The task was to find the pressure that brought the volume per atom of LaInN2 (P4/mmm) to 15.391 Å³, within 0.060 Å³. Each run was a PBEsol calculation done in Quantum ESPRESSO. We could only run calculations at 0, 3, 6 and 12 GPa, so we limited the search to these settings.

The first run, at 0 GPa, gave 15.712 Å³. At this point the value was too high. We knew that pressure lowers the volume per atom, so we chose 6 GPa as the next setting, on the side that this pointed to. It gave 15.077 Å³. The last two runs defined a straight line, which met the target at about 3.0 GPa. We chose 3 GPa as the nearest setting, and it gave 15.377 Å³. The value lay within the tolerance, and the search was complete after three runs.